Which of 11 crystals of two elements has a Young's modulus of 38 GPa, within 3 GPa? The Young's modulus is calculated with SevenNet-0+D3(BJ) in SevenNet 0.13.0, one candidate at a time.

Earlier calculations provide the mean nearest-neighbour distance for every candidate, as listed in the table.

| candidate | structure | mean nearest-neighbour distance (Å) |
|---|---|---|
| ZnCl2 | P4_2/nmc | 2.2922 |
| ZnO | wurtzite | 1.9892 |
| CdBr2 | R-3m | 2.8025 |
| CdS | wurtzite | 2.5422 |
| HgTe | zinc blende | 2.8400 |
| KBr | rock salt | 3.2755 |
| CdO | zinc blende | 2.2115 |
| CdTe | wurtzite | 2.8264 |
| ZnSe | wurtzite | 2.4539 |
| CdSe | wurtzite | 2.6536 |
| AlN | wurtzite | 1.8876 |

Since earlier results for crystals of two elements show that those with a larger mean nearest-neighbour distance mostly have a lower Young's modulus, the mean nearest-neighbour distance of each candidate offered a guide to where its Young's modulus would lie.

1. The first candidate is AlN, and its Young's modulus comes out as 260 GPa.
2. With the value too high, a candidate with a larger mean nearest-neighbour distance follows. KBr, whose mean nearest-neighbour distance is 3.2755 Å, gives 24 GPa.
3. With the value too low, a candidate with a smaller mean nearest-neighbour distance follows. HgTe, whose mean nearest-neighbour distance is 2.8400 Å, gives 18 GPa.
4. With HgTe, the result moved in the wrong direction, so the mean nearest-neighbour distance does not fully determine the outcome. The search continues from here. With the value too low, a candidate with a smaller mean nearest-neighbour distance follows. CdSe, whose mean nearest-neighbour distance is 2.6536 Å, gives 32 GPa.
5. The last two results, joined by a straight line, point to a mean nearest-neighbour distance of about 2.5737 Å. Running CdS (2.5422 Å), the nearest remaining, gives 37 GPa.

With this, the search has found the crystal it was looking for after five runs.